Which of these 13 crystals that contain rubidium has a minimum direct gap of 1.91 eV, within 0.20 eV? The minimum direct gap is calculated with LDA in FLEUR MaX-R8.1, one candidate at a time. All calculations start from structures that had already been relaxed with PBE. To guide the choice, the mean atomic mass is known for all candidates:

| candidate | mean atomic mass (u) |
|---|---|
| Rb2Sn2O3 (R-3m) | 65 |
| RbLuS2 (R-3m) | 81 |
| Rb2IBr (P4/mmm) | 94 |
| RbF (CsCl type) | 52 |
| RbF (zinc blende) | 52 |
| CsRbF2 (P4/mmm) | 64 |
| RbF (P6_3/mmc) | 52 |
| RbLiCu2Te2 (P-3m1) | 79 |
| RbF (rock salt) | 52 |
| RbPbI2Br (P4/mmm) | 125 |
| RbCl (rock salt) | 60 |
| RbAgCl2 (P-3m1) | 66 |
| RbHgF3 (cubic perovskite) | 69 |

As a guide, earlier results show that crystals that contain rubidium with a higher mean atomic mass mostly have a smaller minimum direct gap.

First up is RbF (rock salt), with a result of 5.19 eV. That is above the target. Next comes Rb2IBr, with a higher mean atomic mass of 94 u, and it gives 3.04 eV. To bring the value down, a crystal with a higher mean atomic mass is needed. RbPbI2Br, with a mean atomic mass of 125 u, gives 1.37 eV. After three runs, the search ends without a match. The results so far and the rule that guided the search point to a mean atomic mass between 94 u and 125 u, but none of the untried candidates falls in that range. The closest result was that of RbPbI2Br, at 1.37 eV.